Solving for strain along [0001] under uniaxial stress: the mean nearest-neighbour distance of SiC (P6_3mc)

At which strain along [0001] under uniaxial stress does the mean nearest-neighbour distance of SiC (P6_3mc) reach 1.8881 Å, within 0.0005 Å? PBEsol calculations in VASP answer this. Runs are possible at -0.8, 0, +0.8 and +1.6 %, and at no other setting.

We start at 0 % and obtain 1.8862 Å. We know that stretching a crystal usually moves its atoms apart. With the current value too low, this points to +1.6 %, which yields 1.8900 Å. A linear estimate puts the target at about +0.80 %. The closest available setting is +0.8 %, which yields 1.8881 Å. With this run the target 1.8881 Å is met within the tolerance. The search is complete after three runs.

All runs from the steps above appear below, in the order of calculation.

| strain (%) | mean nearest-neighbour distance (Å) |
|---|---|
| 0 | 1.8862 |
| 1.6 | 1.8900 |
| 0.8 | 1.8881 |